**Matching a substitution energy within antimony-doped crystals that contain silicon**

This search goes through 13 antimony-doped crystals that contain silicon until one reaches a substitution energy of 3.4 eV within 0.1 eV. Calculations use PBEsol in the unnamed code, one candidate at a time. For each candidate, the change in volume per atom is already known from previous calculations:

| candidate | crystal structure | defect | change in volume (%) |
|---|---|---|---|
| Si4Ge | R-3m | Sb-doped, cell of 40 atoms | 1.169 |
| WSi2 | I4/mmm | Sb-doped, cell of 48 atoms | 2.338 |
| Ir4SiGe3 | R3 | Sb-doped, cell of 32 atoms | 2.385 |
| CdAg2SiS4 | Pmn2_1 | Sb-doped, cell of 32 atoms | 3.027 |
| NiPt5SiGe3 | Amm2 | Sb-doped, cell of 30 atoms | 1.687 |
| Ti4Si5Ge3 | C2 | Sb-doped, cell of 36 atoms | 1.419 |
| TiTaSi4 | Amm2 | Sb-doped, cell of 30 atoms | 2.837 |
| Si9Ge5 | R3m | Sb-doped, cell of 42 atoms | 0.926 |
| Mo3Si5Ge | Fmm2 | Sb-doped, cell of 27 atoms | 2.730 |
| Hf3SiO8 | Immm | Sb-doped, cell of 48 atoms | 2.861 |
| NbWSi3Ge | Pm | Sb-doped, cell of 24 atoms | 2.618 |
| CoNi2Si6 | Immm | Sb-doped, cell of 36 atoms | 2.712 |
| TiFe4Si3 | P4/mmm | Sb-doped, cell of 32 atoms | 2.775 |

For antimony-doped crystals that contain silicon, earlier results link a larger change in volume per atom to a higher substitution energy in most cases. This trend guides which candidate is tried next.

First, Sb-doped Si9Ge5 is calculated, giving a substitution energy of 1.1 eV. Too low. The next candidate, Sb-doped NiPt5SiGe3, has a larger change in volume per atom of 1.687 % and gives 0.7 eV. This runs against the rule of thumb. The result for Sb-doped NiPt5SiGe3 lies further from the target, so the change in volume per atom does not tell the whole story. Since the value is too low, we choose Sb-doped TiFe4Si3, whose change in volume per atom is larger at 2.775 %. The result is 3.4 eV. This crystal matches the target of 3.4 eV, and the search ends after three runs.